Locating the strain along [001] under uniaxial stress at which Pd3IrSi4 (Pm) reached the desired density

We sought the strain along [001] under uniaxial stress at which Pd3IrSi4 (Pm) had a density of 8.65 g/cm³, within 0.01 g/cm³, and answered the question with PBE in VASP. Only the settings -1.5, 0, +1.5 and +3 % were open to calculation.

The first run, at 0 %, gave 8.69 g/cm³. So far the result had been too high. It is known that stretching a crystal usually lowers its density. The search therefore moved to +1.5 %, and this gave 8.66 g/cm³. The result was therefore close enough to the target of 8.65 g/cm³, and no further runs were made.